# Matching a target minimum optical phonon frequency within crystals that contain zinc

I search 11 crystals that contain zinc for a minimum optical phonon frequency of 157.27 cm⁻¹, within 6.00 cm⁻¹, calculating each candidate in turn with PBE in Quantum ESPRESSO. For each candidate, the mean nearest-neighbour distance from earlier calculations is:

| candidate | structure | mean nearest-neighbour distance (Å) |
|---|---|---|
| ZnCd3Te4 | P-43m | 2.76 |
| Mn3ZnN | Pm-3m | 2.05 |
| MgZnNF | P-6m2 | 2.05 |
| MgZn2HgS4 | P3m1 | 2.41 |
| Mg2ZnO3 | P-3m1 | 2.13 |
| MgZnCdTe3 | P3m1 | 2.75 |
| ZnHgS2 | P3m1 | 2.42 |
| ZnCdTe2 | Pmn2_1 | 2.73 |
| ZnAl2O4 | spinel | 1.94 |
| ZnGeN2 | R3m | 1.89 |
| LiZnP | half-Heusler | 2.49 |

The choice follows what earlier results show for crystals that contain zinc, namely that the minimum optical phonon frequency tends to fall as the mean nearest-neighbour distance rises.

1. My first run is for ZnCdTe2, and the result is 28.88 cm⁻¹.
2. Since this falls short, the next candidate should have a smaller mean nearest-neighbour distance. I choose Mg2ZnO3, at 2.13 Å, and get 125.49 cm⁻¹.
3. Linear estimate from the last two runs: a mean nearest-neighbour distance of about 1.93 Å. Of those left, ZnAl2O4 (1.94 Å) is nearest and gives 184.20 cm⁻¹.
4. The result is above the target. Next is Mn3ZnN, with a larger mean nearest-neighbour distance of 2.05 Å, which gives 159.35 cm⁻¹.

This is the crystal I was looking for, so the search ends here.